Which biaxial strain in the (111) plane gives CsCdF3 (cubic perovskite) a minimum optical phonon frequency of 66.34 cm⁻¹, within 0.60 cm⁻¹? Runs with PBE in VASP 6.6.1 are carried out until this is settled. Only the settings 0, +1, +2 and +3 % can be used in the calculations.

At 0 %, the calculation yields 74.61 cm⁻¹. An initial value above the target, obtained at the limit of the range, left settings on only one side to try. Next was +2 %: 66.32 cm⁻¹. This result lies within the tolerance of the target, and the search ends here.